### Choosing the biaxial strain in the (100) plane that gives SrCaGa2H2F8 (I4/mmm) a wanted band gap

The task is to find the biaxial strain in the (100) plane that gives SrCaGa2H2F8 (I4/mmm) a band gap of 4.55 eV. The result may differ from the target by 0.02 eV. Each run uses PBEsol in GPAW. Calculations are available only at -2, -1, 0, +1 and +2 %.

The search starts at 0 %. The result is 4.66 eV. The value so far is too high. The direction of change is not yet known. A run at −2 % is made to find it. It gives 4.84 eV. A linear estimate from the last two runs puts the target near +1.2 %. The closest setting that can be used is +1 %. The run there gives 4.56 eV. This is within the tolerance of the target. The search stops here.